This workflow searches 15 crystals of space group Pm-3m that contain tellurium for a bulk modulus of 40.93 GPa, accepting results within 1.00 GPa. Each candidate is calculated in turn with PBEsol in GPAW. Earlier calculations give the following values of formation energy for the candidates.

| candidate | formation energy (eV/atom) |
|---|---|
| Ba4TeSe3 | −1.95 |
| Ge4TeS3 | −0.16 |
| Cu3SbTe4 | 0.21 |
| Cd3PbTe4 | −0.26 |
| Ge3SnTe4 | −0.12 |
| Ca3TeC | −0.56 |
| SnPb3Te4 | −0.34 |
| Ca4TeSe3 | −1.91 |
| GeSn3Te4 | −0.21 |
| Zn3SnTe4 | −0.16 |
| Pb4Te3S | −0.35 |
| ZnSn3Te4 | −0.21 |
| Li3TlTe3 | −0.49 |
| Zn3PbTe4 | −0.12 |
| Ge4Te3S | −0.08 |

Earlier results for crystals of space group Pm-3m that contain tellurium show that those with a higher formation energy mostly have a higher bulk modulus, and this guides the choice of the next candidate. First, Ge4Te3S is calculated, giving 59.75 GPa. The result lies above the target. We therefore move to a lower formation energy and try Ca3TeC (−0.56 eV/atom), which gives 49.17 GPa. Too high. The next choice is Ca4TeSe3, whose formation energy of −1.91 eV/atom is lower, and it yields 48.51 GPa. As the value exceeds the target, a crystal with a lower formation energy is chosen next. This is Ba4TeSe3, at −1.95 eV/atom, and the result is 37.25 GPa. The search ends here without a match. On the basis of the results so far and the rule guiding the search, the wanted crystal should have a formation energy between −1.95 eV/atom and −1.91 eV/atom, but none of the candidates not yet calculated falls in that range. The closest result was that of Ba4TeSe3, at 37.25 GPa.